## Search over the thickness of a film with (110) faces for a target electron affinity in InSb (zinc blende)

Objective: the thickness of a film with (110) faces at which InSb (zinc blende) has an electron affinity of 3.630 eV, to within 0.030 eV. Method: HSE03 as implemented in VASP. Structural relaxation was performed with PBE before the property calculations. Calculations are available only at the following settings: 4.7, 9.4, 14.1 and 18.8 Å.

The first run, at 9.4 Å, gives 3.719 eV. The value exceeds the target, and the direction of change is not yet known. A run at 4.7 Å gives 3.610 eV. This agrees with the target within the tolerance. The search ends after two runs.